Searching crystals that contain silicon for a wanted Fermi velocity

Problem: which of 8 crystals that contain silicon has a Fermi velocity of 7.93 ×10⁵ m/s, within 0.40 ×10⁵ m/s? The Fermi velocity is calculated with revPBE in PySCF 2.15.1, one candidate at a time. All structures come from an earlier relaxation with PBEsol, a different method. For all candidates, the mean atomic mass is given below:

| candidate | structure | mean atomic mass (u) |
|---|---|---|
| CoMoSi | half-Heusler | 61.0 |
| SiGe | I-4m2 | 50.4 |
| SiC | WC type | 20.0 |
| HfCoSi | half-Heusler | 88.5 |
| CoSiGe | half-Heusler | 53.2 |
| TaSi2 | I4/mmm | 79.0 |
| CoNiSi | half-Heusler | 48.6 |
| SiGe | NiAs type | 50.4 |

Since earlier results for crystals that contain silicon mostly pair a higher mean atomic mass with a lower Fermi velocity, this trend directs the search. Candidate one, SiGe (I-4m2), has a Fermi velocity of 13.26 ×10⁵ m/s. To bring the value down, TaSi2 is taken next, since its mean atomic mass is higher (79.0 u). The result is 7.68 ×10⁵ m/s. Since this result meets the target within the tolerance, this crystal is the answer.